## Which biaxial strain in the (110) plane gives Ca2Ni2O5 (P4/mmm) the wanted volume per atom

Which biaxial strain in the (110) plane puts the volume per atom of Ca2Ni2O5 (P4/mmm) at 10.606 Å³, allowing 0.030 Å³ either way? Runs with HSEsol in the unnamed code provide the answer. The calculations could be run only at 0, +1.2, +2.4 and +3.6 %.

At +2.4 %, the first calculation yields 10.985 Å³. The result is too high. Basic physics says that stretching a crystal usually gives it more volume. This makes +1.2 % the sensible next setting. It returns 10.792 Å³.

Drawing a straight line through the last two results points to about 0.0 %. The closest setting we can use is 0 %. It gives 10.600 Å³. That does it. The run at 0 % gives 10.600 Å³, and the target is reached after three runs.